I wanted to know at which pressure the volume per atom of Rb3SbBr6 (Fm-3m) reaches 36.143 Å³, within 0.400 Å³. I answered this with calculations using PBEsol in ABINIT 10.8.3. I can only run the calculation at the following settings: 0, 1.5, 3 and 6 GPa.

The first run, at 0 GPa, gives 42.045 Å³. So far the value is too high. Since pressure lowers the volume per atom, I moved to 3 GPa, which gives 36.369 Å³. That result lies close enough to the target of 36.143 Å³, and the search stops after two runs.